The task is to pick out, from 13 films with (010) faces, a crystal whose electron affinity is 4.298 eV within 0.070 eV. Each candidate is calculated in turn with PBEsol, using Quantum ESPRESSO. The table below lists the band gap for each candidate, taken from earlier calculations.

| candidate | crystal structure | film | band gap (eV) |
|---|---|---|---|
| PtGeO3(010) | Cc | 11.7 Å | 0.39 |
| Ga2InP3(010) | Imm2 | 17.7 Å | 0.78 |
| LaBO3(010) | Pnma | 5.1 Å | 3.60 |
| AlGaInP3(010) | Imm2 | 4.0 Å | 1.67 |
| In6SbAs5(010) | Cm | 19.6 Å | 0.27 |
| Al2Ga2SbAsP2(010) | Cm | 10.0 Å | 0.60 |
| BaTiAg2Se4(010) | I222 | 7.5 Å | 1.28 |
| SiGeSn(010) | Cm | 6.2 Å, H-capped | 1.38 |
| Mg2ZnO3(010) | Immm | 4.2 Å | 2.38 |
| Ga3AlN4(010) | Cm | 7.9 Å | 1.96 |
| Zn2SeS(010) | Cm | 7.8 Å | 2.36 |
| Zn4SeS3(010) | Cm | 3.8 Å | 3.04 |
| Na3In2CoO6(010) | C2/m | 14.1 Å | 0.48 |

For films with (010) faces, earlier results suggest that the band gap and the electron affinity mostly move in opposite directions: a larger band gap tends to mean a smaller electron affinity. I chose the candidates with this in mind.

I started with Zn4SeS3(010), which gave 3.174 eV.

Since the result is below the target, I moved to a smaller band gap and took AlGaInP3(010) (1.67 eV), which gave 3.865 eV.

The linear estimate from the last two results is a band gap of about 0.81 eV. The remaining candidate nearest to that is Ga2InP3(010), at 0.78 eV, and it gave 4.476 eV.

A linear estimate from the last two results points to a band gap of about 1.04 eV. I took BaTiAg2Se4(010), the nearest of those left with 1.28 eV, and got 4.345 eV.

Since that is close enough to 4.298 eV, this crystal is the one the search was meant to find, and the search ends after four runs.